# Finding the pressure that gives Rb2Se (antifluorite) a chosen band gap

For Rb2Se (antifluorite), the question is which pressure gives a band gap of 1.86 eV within 0.01 eV. It is answered with PBEsol calculations, run in Quantum ESPRESSO 7.5. Runs are possible at 0, 0.5, 1 and 2 GPa, and not at any setting in between.

The first run, at 0 GPa, gives 1.81 eV. The first run used a setting at one end of the available range, and its result was too low. Only settings on one side of it remain, so the next run uses 0.5 GPa, which gives 1.86 eV. This is within the tolerance of the target, so the search ends after two runs.